Selection of crystals of space group P4_12_12 by band gap

The search looked for a band gap of 2.795 eV, within 0.200 eV, among 9 crystals of space group P4_12_12. Each candidate was calculated in turn in VASP 6.6.1 at the PBE level. Earlier calculations had given the mean nearest-neighbour distance for each candidate, listed in the table below.

\begin{tabular}{lr}
\hline
candidate & mean nearest-neighbour distance (Å) \\
\hline
TeO2 & 1.9123 \\
BaPt2Te3 & 2.7437 \\
BaPt2Se3 & 2.6104 \\
SiO2 & 1.6249 \\
SnF2 & 2.1361 \\
LiAlO2 & 1.8192 \\
SeO2 & 1.6890 \\
CO2 & 1.3797 \\
LiGaO2 & 1.8832 \\
\hline
\end{tabular}

For crystals of space group P4_12_12, earlier results indicated that the band gap was mostly smaller where the mean nearest-neighbour distance was larger. This rule guided the search.

First, LiGaO2 was taken, giving a band gap of 3.193 eV. Since the value exceeded the target, the next candidate was TeO2, with a larger mean nearest-neighbour distance of 1.9123 Å. Its result was 2.796 eV. With this result the crystal sought was found, and no further candidates were calculated.